This memo describes a search among 10 crystals that contain magnesium for one with a band gap of 1.69 eV, within 0.10 eV. Candidates are calculated one by one with PBE in CP2K 2026.2. All crystal structures had been relaxed with PBEsol before the present calculations were made.

Each candidate is listed below together with its known mean atomic mass.

```
candidate  structure  mean atomic mass (u)
MgS        rock salt                 28.18
MgNi4S6          R-3                 41.04
Mg2Pt3O8        R-3m                 58.60
Mg2GeSnO4         Cm                 37.99
LaMgGa         P-6m2                 77.65
MgCo6Ge6      P6/mmm                 62.59
MgHfTiO5        Amm2                 41.33
Mg3HgTe3S       P3m1                 86.05
Mg4Se3S           Pm                 45.77
MgNb2       P6_3/mmc                 70.04
```

For crystals that contain magnesium, earlier results indicate that the band gap is mostly smaller where the mean atomic mass is higher. This trend is used to select the next candidate. The search begins with MgNb2. Its band gap is calculated as 0.00 eV. Since the result falls short of the target, the next candidate should have a lower mean atomic mass. This is Mg4Se3S (45.77 u), which gives 2.76 eV. The linear estimate based on the last two results corresponds to a mean atomic mass of approximately 55.18 u. The next candidate is therefore Mg2Pt3O8, with 58.60 u, which gives 1.79 eV. This crystal matches the target of 1.69 eV within the tolerance. The search ends after three runs.